# Control of the density of TaW2MoP4 (Cm) by the biaxial strain in the (001) plane

For TaW2MoP4 (Cm), the biaxial strain in the (001) plane is sought at which the density comes to 10.764 g/cm³ within 0.020 g/cm³. The runs use PBEsol in VASP. Calculations are available only at the following settings: -0.8, 0, +0.8 and +1.6 %.

The search begins at 0 %, with a result of 10.982 g/cm³.

Because stretching a crystal usually lowers its density and the value so far is too high, +0.8 % is the setting to try next. It gives 10.870 g/cm³.

Drawing a straight line through the last two results puts the target near +1.56 %. At +1.6 %, the nearest setting, the value is 10.759 g/cm³.

The result meets the target of 10.764 g/cm³ within the tolerance, so no further run is needed. The search took three runs.